Which of 10 crystals that contain germanium has a longitudinal speed of sound of 8.901 km/s, within 0.200 km/s? We calculate the longitudinal speed of sound one candidate at a time with rigid-ion Morse in LAMMPS 22 Jul 2025.

Previously calculated volumes per atom of the candidates are given below.

```
candidate       structure  volume per atom (Å³)
Mg2SiGeO6            C2/m                  9.05
Ba4SiGe3O12            P1                 17.34
Al4GeO8              C2/m                  9.57
Li2Sc2SiGe3O12         P1                 12.03
ZrGeO4               Cmmm                 11.06
GeSn3O8              C2/m                 11.28
Ti3GeO8              C2/m                 10.19
BaSr2Ge3O9         P4/mmm                 11.49
Mg2TiGeO6              R3                 10.24
MgZn3Si2Ge2O12         P1                 11.79
```

Guided by earlier results, in which crystals that contain germanium with a larger volume per atom mostly show a lower longitudinal speed of sound, the search proceeds accordingly.

The first candidate, Li2Sc2SiGe3O12, gives 6.780 km/s. The result falls short of the target. Next is Al4GeO8, with a smaller volume per atom of 9.57 Å³, which yields 8.968 km/s. This crystal fulfils the requirement, and the search is complete after two runs.